Finding the strain along [1-100] under uniaxial stress that gives W4Te3S5 (P3m1) the wanted volume per atom

The goal is a volume per atom of 19.789 Å³ for W4Te3S5 (P3m1), within 0.020 Å³. We change the strain along [1-100] under uniaxial stress and calculate the volume per atom with PBE+D3(BJ), using VASP. The available settings are -1, 0, +1 and +2 %. No other values can be used.

Run 1 is at 0 %. We get 19.720 Å³. With +2 % we get 19.963 Å³. We chose this setting because the last value was too low and stretching a crystal usually gives it more volume. A straight line through the last two runs reaches the target at about +0.6 %. The nearest available setting is +1 %. It gives 19.831 Å³. Settings 0 % and +1 % sit next to each other. The target 19.789 Å³ falls between their results. Neither is close enough. The nearer one is +1 %, with 19.831 Å³. Drawing a line between them, we reach the target at about +0.6 %.

For reference, the table below lists the runs in the order in which they were carried out.

| strain (%) | volume per atom (Å³) |
|---|---|
| 0 | 19.720 |
| 2 | 19.963 |
| 1 | 19.831 |